The task is to find, among 11 crystals that contain aluminium, a crystal whose formation energy is −0.96 eV/atom to within 0.10 eV/atom. I run r2SCAN calculations in VASP 6.6.1 for one candidate after another. For each candidate, the mean nearest-neighbour distance is known from earlier calculations and is given here.

```
candidate      structure  mean nearest-neighbour distance (Å)
Al2Ni               C2/m                                 2.48
AlN          zinc blende                                 1.89
TiAl4W              Amm2                                 2.67
AlAu2             I4/mmm                                 2.73
ZrAl2O5             Cmcm                                 1.88
Al8Pt5Ru3          Pm-3m                                 2.61
TiTaNbAl9             Cm                                 2.70
Al3Ga3As2N4         Pmm2                                 2.03
AlIn2PN2           I-4m2                                 2.13
La2LuAl3O9         P-3m1                                 2.02
Al4In2As3N3           Cm                                 2.07
```

Earlier results for crystals that contain aluminium show that those with a larger mean nearest-neighbour distance mostly have a higher formation energy. I use this to guide my choice.

My first calculation is for La2LuAl3O9, and it gives −3.60 eV/atom.

The result lies below the target. Next I take TiTaNbAl9, with a larger mean nearest-neighbour distance of 2.70 Å, and obtain −0.43 eV/atom.

If I draw a straight line through the last two results, the target falls at a mean nearest-neighbour distance of about 2.59 Å. The closest remaining candidate is Al8Pt5Ru3, at 2.61 Å, and it yields −0.98 eV/atom.

This is the crystal I was looking for, so the search ends here.